Selecting among crystals that contain silicon by band gap

Among 11 crystals that contain silicon, the search looks for one with a band gap of 1.01 eV, within 0.20 eV. Each candidate is calculated separately with TPSS in Quantum ESPRESSO. The crystal structures were relaxed beforehand with a different method, PBE. For all candidates, the mean atomic mass is known beforehand:

```
candidate           mean atomic mass (u)
MgSiN2 (P3m1)                       20.1
Si3N4 (P6_3/m)                      20.0
SiO2 (fluorite)                     20.0
ZnSiN2 (P3m1)                       30.4
NiSi (CsCl type)                    43.4
Hf2TiSi3C6 (P31m)                   46.8
Si7C (P3m1)                         26.1
CaSi (zinc blende)                  34.1
Ti2Si3C5 (P3m1)                     24.0
ZrHfSi2O8 (I-4m2)                   37.8
Ta2NbVSi2 (P3m1)                    93.7
```

Among crystals that contain silicon, a higher mean atomic mass mostly goes with a smaller band gap, according to earlier results. This guides the choice of candidates.

The first run, for SiO2, yields a band gap of 2.08 eV. Too high. The next candidate, ZnSiN2, has a higher mean atomic mass of 30.4 u and gives 0.75 eV. A straight line through the last two results puts the target at a mean atomic mass of about 28.4 u. Of the remaining candidates, Si7C comes nearest, at 26.1 u, and gives 0.00 eV. Against expectation, Si7C moves the result away from the target. Since mean atomic mass does not account for everything, the search proceeds. Since the value is below the target, a crystal with a lower mean atomic mass is chosen next. This is MgSiN2, at 20.1 u, and it gives 1.67 eV. Drawing a straight line through the last two results places the target near a mean atomic mass of 22.5 u. Next is Ti2Si3C5 (24.0 u), which gives 1.09 eV. The value meets the target 1.01 eV within the tolerance, so this crystal is the result of the search.